### Finding the thickness of a film with (110) faces at which GaAs (zinc blende) reaches a target surface energy

Using PBE in GPAW, we search for the thickness of a film with (110) faces at which the surface energy of GaAs (zinc blende) equals 0.444 J/m² to within 0.006 J/m². The only settings at which we can run the calculation are 4.1, 8.1, 12.2 and 16.3 Å.

Starting at 8.1 Å, we obtain 0.558 J/m². That lies above the target. With only one run we do not yet know which way to move, so we add a run at 16.3 Å, which yields 0.572 J/m². Since the last step took us away from the target, we try 4.1 Å, on the opposite side, where the calculation gives 0.443 J/m². This meets the target of 0.444 J/m² within the tolerance, which brings the search to an end.